# Finding a chosen mean nearest-neighbour distance among crystals that contain magnesium

Goal: among 15 crystals that contain magnesium, find one with a mean nearest-neighbour distance of 2.73 Å (tolerance 0.04 Å). Each candidate is calculated separately in VASP at the r2SCAN level. Candidates with their known mean atomic mass:

| candidate | structure | mean atomic mass (u) |
|---|---|---|
| MgZnCo2F10 | C2 | 28.4 |
| MgSnAs2 | R3m | 73.2 |
| MgIn2SnO6 | P-6m2 | 46.9 |
| MgCdTe2 | P-4m2 | 98.0 |
| MgCu5Se3S3 | P3m1 | 56.3 |
| Mg2PdPt | Heusler | 87.5 |
| MgIn4CdTe8 | F-43m | 115.5 |
| SrMg2Pb | P4/mmm | 85.9 |
| MgSiAs2 | P3m1 | 50.6 |
| MgTe | P4_2/mnm | 76.0 |
| Mg4AsCl5 | P-62m | 34.9 |
| K2Mg2SbP | P4mm | 46.6 |
| MgCd2O3 | P3m1 | 49.5 |
| Mg2Ge | antifluorite | 40.4 |
| MgPb3S4 | R-3m | 96.8 |

Among crystals that contain magnesium, a higher mean atomic mass mostly goes with a larger mean nearest-neighbour distance, according to earlier results. The choice follows this. For MgCdTe2, taken first, the mean nearest-neighbour distance is 2.81 Å. To bring the value down, MgPb3S4 is chosen (mean atomic mass 96.8 u, lower). Result: 2.86 Å. Contrary to the guide, MgPb3S4 gives a result further from the target. The search goes on with the mean atomic mass as a rough pointer only. Since the value is too high, a crystal with a lower mean atomic mass is chosen next. This is Mg2PdPt, with 87.5 u, and it gives 2.72 Å. Close enough to 2.73 Å, so this crystal is the answer. Stopped after three runs.